## Data for crystals of space group Pnma that contain phosphorus: locating a given formation energy

Which of 13 crystals of space group Pnma that contain phosphorus has a formation energy of −0.69 eV/atom, within 0.02 eV/atom? To answer this, the formation energy is calculated for one candidate at a time with PBEsol in GPAW 26.7.0. The following table lists the volume per atom of the candidates, drawn from calculations carried out earlier.

```
candidate  volume per atom (Å³)
ZrP2                     16.217
Co2P                     10.313
MoP                      14.177
ZrRuP                    14.952
MnP                      11.567
FeMoP                    11.860
Rh2P                     13.141
FeP                      11.094
NbP                      15.846
CoP                      11.150
ZrVP                     14.927
CrP                      11.789
WP                       14.310
```

Previous work on crystals of space group Pnma that contain phosphorus shows that a larger volume per atom usually goes with a lower formation energy. Within crystals of space group Pnma that contain phosphorus, this serves as a guide when choosing which candidate to calculate.

The first calculation, for MnP, yields −0.72 eV/atom. Too low, so the search moves to a smaller volume per atom. CoP, at 11.150 Å³, yields −0.71 eV/atom. The search therefore ends here, after two runs, with this crystal as the answer.